## Selecting from films with (110) faces that contain arsenic on the basis of ionisation energy

Using GPAW 26.7.0 at the PBEsol+D3(BJ) level, we calculate the ionisation energy of 8 films with (110) faces that contain arsenic one at a time until a value of 4.88 eV, within 0.07 eV, is found. All structures had been optimised with PBEsol before the present calculations. For each candidate, the band gap is already available from earlier calculations and is reported below.

| candidate | crystal structure | film | band gap (eV) |
|---|---|---|---|
| Al7As5P2(110) | – | 14 Å, P at the surface | 0.716 |
| AlAs(110) | – | 14 Å, As at the surface | 0.741 |
| Cd2As2SeO6(110) | – | 11 Å, Se at the surface | 1.594 |
| Cd2As2O7(110) | C2/m | 16.4 Å | 1.782 |
| Cd2As2SO6(110) | – | 11 Å, S at the surface | 1.823 |
| MgSiAs2(110) | I-42d | 4.2 Å | 1.123 |
| InAs(110) | zinc blende | 6.5 Å | 0.386 |
| Al7Sb2As5(110) | – | 14 Å, Sb at the surface | 0.201 |

For films with (110) faces that contain arsenic, earlier data suggest that the ionisation energy is mostly higher where the band gap is larger, which is used to direct the search.

The first candidate, MgSiAs2(110), gives an ionisation energy of 5.38 eV.

With the value too high, a smaller band gap is sought, and AlAs(110) (0.741 eV) is selected. It returns 5.36 eV.

The result is above the target, so InAs(110), with a smaller band gap of 0.386 eV, is calculated next and gives 4.86 eV.

Agreement with 4.88 eV is achieved within the tolerance, identifying this crystal as the one sought.